Matching a set maximum zone-centre phonon frequency without LO shift within a group of crystals that contain niobium

A maximum zone-centre phonon frequency without LO shift of 609 cm⁻¹, within 30 cm⁻¹, is sought among 14 crystals that contain niobium. Candidates are calculated one after another with PBEsol in VASP. The table lists the candidates with their mean nearest-neighbour distance. The values come from earlier calculations.

| candidate | structure | mean nearest-neighbour distance (Å) |
|---|---|---|
| CsNbO3 | Amm2 | 2.0648 |
| Rb2KNbO8 | I-42m | 1.8486 |
| HfNbCN | P-6m2 | 2.1476 |
| Nb2CN | P4/mmm | 2.2047 |
| BaNaHfNbO6 | F-43m | 2.1702 |
| TaNbTe8 | P422 | 2.8660 |
| NbV2Si6 | C222 | 2.4877 |
| K2NbSbO6 | Pmm2 | 2.1275 |
| HfNb2N3 | I4/mmm | 2.1719 |
| Nb2Mo | P-3m1 | 2.7634 |
| TaNbAg2 | P4/mmm | 2.7681 |
| NbVN2 | P-6m2 | 2.1096 |
| NbSnO3 | cubic perovskite | 2.1776 |
| TaNbAs4 | Cm | 2.5965 |

Among crystals that contain niobium, a larger mean nearest-neighbour distance mostly goes with a lower maximum zone-centre phonon frequency without LO shift, according to earlier results. The search made use of this.

The first calculation, for NbSnO3, gives 558 cm⁻¹. The result is below the target. So the next candidate has a smaller mean nearest-neighbour distance: NbVN2, at 2.1096 Å. It gives 647 cm⁻¹. A straight line through the last two results puts the target at a mean nearest-neighbour distance of about 2.1386 Å. Of the remaining candidates, HfNbCN comes nearest, with 2.1476 Å. It gives 655 cm⁻¹. The result for HfNbCN goes against the rule of thumb. It lies further from the target. Factors other than the mean nearest-neighbour distance matter as well. The search goes on. Being above the target, the result points toward a larger mean nearest-neighbour distance, so we calculate HfNb2N3 (2.1719 Å) and find 608 cm⁻¹. The crystal meets the condition. The search took four runs.